Exercise: which of 8 films that contain magnesium has an electron affinity of 2.0 eV, within 0.1 eV? The electron affinity is calculated with PBE+rVV10L in VASP, one candidate at a time. The geometries come from an earlier relaxation with another method, PBEsol.

Start from band gap, known for each candidate from earlier calculations.

```
candidate           crystal structure                    film  band gap (eV)
MgTiBi2O6(11-20)                  R-3                  11.3 Å            2.0
KMg3Tl2Bi3(100)                     –  7 Å, Tl at the surface            0.2
MgZr2O5(001)                     Cmcm                   5.2 Å            3.4
SrMg4PbC2O2(11-20)                  –  8 Å, Pb at the surface            0.5
Mg2ZnO3(10-10)                  P-3m1                   5.2 Å            1.3
MgSnN2(11-20)                     R3m                   6.8 Å            0.4
KMgBi(100)                          –   7 Å, K at the surface            0.3
MgGeO3(0001)                      R-3                   9.2 Å            3.8
```

Guide: in earlier results for films that contain magnesium, the electron affinity is mostly smaller where the band gap is larger.

Calculating MgTiBi2O6(11-20) first yields an electron affinity of 3.7 eV. This is too high, so a crystal with a larger band gap comes next: MgGeO3(0001), with a band gap of 3.8 eV. It gives 2.1 eV. Its value matches 2.0 eV within the tolerance, so this is the crystal looked for.